Here's the question. At what biaxial strain in the (0001) plane does the volume per atom of MoTeS (R3m) reach 20.560 Å³, within 0.030 Å³? We answer it with rev-vdW-DF2 calculations in VASP 6.6.1. Runs are possible at -2.4, -1.6, -0.8 and 0 %. That's the full list.

We start at 0 %. That gives 21.221 Å³. Our value is too high. Because stretching a crystal usually gives it more volume, the next step is −1.6 %. It gives 20.774 Å³.

A linear estimate from the last two runs says about −2.37 %. Closest available is −2.4 %. It gives 20.547 Å³. Close enough to 20.560 Å³. We can stop.